Finding the strain along [001] under uniaxial stress at which the mean nearest-neighbour distance of Ta4WC5 (I4/m) is 2.185 Å, within 0.001 Å, took several PET-OMAD-S calculations in UPET, which I describe below. The settings open to us are 0, +1.5, +3 and +4.5 %, and no other values can be run.

I started at 0 % and got 2.195 Å. Because the run at the end of the range already gave too high a value, the remaining candidates all lay on one side of it. Of those, +3 % was next, and it gave 2.188 Å.

A straight line through the last two runs reaches the target at about +4.3 %, and the nearest setting available is +4.5 %, which gave 2.185 Å. Since this lies within the tolerance, the search was complete after three runs.

To keep things in one place, I have collected all of those runs below, in the order they were made.

| strain (%) | mean nearest-neighbour distance (Å) |
|---|---|
| 0 | 2.195 |
| 3 | 2.188 |
| 4.5 | 2.185 |